Below, the strain along [1-100] under uniaxial stress is varied for Gd2O3 (P-3m1) until its maximum zone-centre phonon frequency without LO shift lies within 0.6 cm⁻¹ of 454.7 cm⁻¹. The calculations were done in SevenNet with SevenNet-0. Keep in mind that runs exist for -4.5, -3, -1.5 and 0 % only.

The search begins with a run at 0 %. The result is 452.6 cm⁻¹. The first run was made at an extreme setting, and the result was below the target. Only one side of the range is left to try. With -3 % the value is 458.3 cm⁻¹.

From a linear estimate based on the last two runs, the target should lie at about -1.1 %. Running at -1.5 %, the closest available setting, gives 454.5 cm⁻¹. With 454.5 cm⁻¹ at -1.5 %, the target of 454.7 cm⁻¹ is met, after three runs.